Objective: a transverse strain of 0.513 % ± 0.050 % for In5SbP4 (I-4m2), reached by adjusting the strain along [001] under uniaxial stress. Method: PET-MAD-S 1.6, run in UPET. The search is confined to -1.5, -0.75, +0.75 and +1.5 %, since runs are possible at these settings only.

The initial calculation is made at -0.75 % and returns 0.230 %.

Status: the value is too low. It is known that a crystal that is stretched in one direction usually shrinks across it. Setting -1.5 % lies on the side this indicates, and its result is 0.504 %. This is within tolerance of the target, and the search ends.